What strain along [001] under uniaxial stress gives Zr4Co7Ge6 (Im-3m) the volume per atom we want?

We want the strain along [001] under uniaxial stress at which Zr4Co7Ge6 (Im-3m) has a volume per atom of 14.698 Å³, to within 0.020 Å³, and we find it with MACE-MPA-0 calculations in MACE. Results can be obtained for -3, -1.5, 0, +1.5 and +3 % and nothing in between.

At 0 %, the first calculation comes out at 14.596 Å³.

With the current value too low, we can use a simple physical fact. Stretching a crystal usually gives it more volume. Following this, the search moves to +1.5 % and obtains 14.698 Å³. With this result inside the tolerance, the search is complete after two runs.